### Finding the strain along [001] under uniaxial stress at which Nb2O5 (C2/m) reaches a target static permittivity

For Nb2O5 (C2/m), which strain along [001] under uniaxial stress brings the static permittivity to 37.24, within 0.30? We calculate it with r2SCAN, using the unnamed plane-wave code. Only 0, +1, +2 and +3 % are possible settings for a run here.

The first calculation is at 0 %, and it gives 39.39. The first run used an end of the available range and gave a value above the target. Only settings on one side remain, so +2 % is run next. It gives 35.64. From the last two runs, a straight line gives about +1.1 %. Closest available is +1 %, which gives 37.29. That is within the tolerance, so the search stops here.

The following table puts the runs described above side by side, in the sequence they were made.

| strain (%) | static relative permittivity |
|---|---|
| 0 | 39.39 |
| 2 | 35.64 |
| 1 | 37.29 |